Searching among crystals of space group Pm that contain arsenic for a given Young's modulus

One at a time, 10 crystals of space group Pm that contain arsenic are calculated with PET-OMat-S in UPET 0.3.1 until one has a Young's modulus of 70 GPa, within 3 GPa. The table lists the volume per atom of each candidate from earlier calculations.

```
candidate,volume per atom (Å³)
Al2GaSb2As,27.9
In4Sb2AsP,32.3
Fe3NiSb3As5,17.6
Al2Ga3In3As8,25.8
AlGa3Sb2As2,26.7
Al3In5Sb6As2,32.2
Mn3NiSb3As5,17.8
Ga3InAs2N2,18.2
GaIn7Sb2As6,30.5
Ga3In3SbAs2P3,26.1
```

The choice is guided by earlier results for crystals of space group Pm that contain arsenic: where the volume per atom is larger, values of Young's modulus are mostly lower.

1. The first candidate is Ga3In3SbAs2P3, with a Young's modulus of 80 GPa.
2. The value is too high, so Al2GaSb2As is tried next for its larger volume per atom of 27.9 Å³. It gives 77 GPa.
3. A linear estimate from the last two results points to a volume per atom of about 32.1 Å³. The nearest remaining candidate is Al3In5Sb6As2, at 32.2 Å³, which gives 58 GPa.
4. Linear estimate from the last two results: a volume per atom of about 29.5 Å³. Next is GaIn7Sb2As6, nearest at 30.5 Å³, giving 61 GPa.

For a target of 70 GPa, the search rule and the results so far narrow the volume per atom to between 27.9 Å³ and 30.5 Å³. No untried candidate lies in this interval, so the search stops here. The closest result remains 77 GPa, for Al2GaSb2As.